## Matching a wanted minimum direct gap among crystals of space group P2_1/c

Among 11 crystals of space group P2_1/c, we look for one with a minimum direct gap of 1.7 eV, within 0.2 eV. The minimum direct gap is calculated with r2SCAN in VASP for one candidate after another.

We start from values of volume per atom that were already calculated for every candidate:

| candidate | volume per atom (Å³) |
|---|---|
| LuScAl2Se6 | 23.334 |
| ZrSe2 | 23.828 |
| CoAs2 | 15.310 |
| K2SnBr6 | 33.628 |
| Sr2ZrHfO6 | 13.747 |
| Sn2O3 | 14.061 |
| HgP2 | 23.205 |
| K2CO3 | 15.488 |
| BaBiO3 | 16.618 |
| Na3LuF6 | 13.631 |
| HfO2 | 11.378 |

For crystals of space group P2_1/c, earlier results suggest that volume per atom and minimum direct gap mostly move in opposite directions. A candidate with a larger volume per atom is therefore likely to have a smaller minimum direct gap, and we choose accordingly.

1. We begin with LuScAl2Se6, for which the calculation gives 1.0 eV.
2. This is too low, so we turn to a crystal with a smaller volume per atom: BaBiO3, whose volume per atom is 16.618 Å³. It gives 1.3 eV.
3. The result is below the target. We therefore try CoAs2, with a smaller volume per atom of 15.310 Å³, and obtain 0.3 eV.
4. The value for CoAs2 lies further from the target, which the rule of thumb did not predict. So the volume per atom is not all that matters, and we go on. We fall short of the target, so the next candidate is HfO2, with a smaller volume per atom of 11.378 Å³. Its result is 4.7 eV.
5. A linear estimate from the last two results points to a volume per atom of about 14.059 Å³. Of those left, Sn2O3 is nearest at 14.061 Å³. It gives 1.7 eV.

This crystal meets the requirement, which completes the search.